Finding the biaxial strain in the (010) plane that gives Ba2SrTi3O9 (Amm2) a desired density

To find out which biaxial strain in the (010) plane gives Ba2SrTi3O9 (Amm2) a density of 5.76 g/cm³, within 0.02 g/cm³, we carry out a series of MACE-MPA-0 calculations in MACE. Calculations are available only at the following settings: -4.5, -3, -1.5 and 0 %.

We begin at 0 % and obtain 5.50 g/cm³. With the result too low, we can rely on a simple physical fact: stretching a crystal usually lowers its density. The setting that this suggests next is −3 %, and it gives 5.75 g/cm³. This is close enough to 5.76 g/cm³ to end the search, which took two runs in total.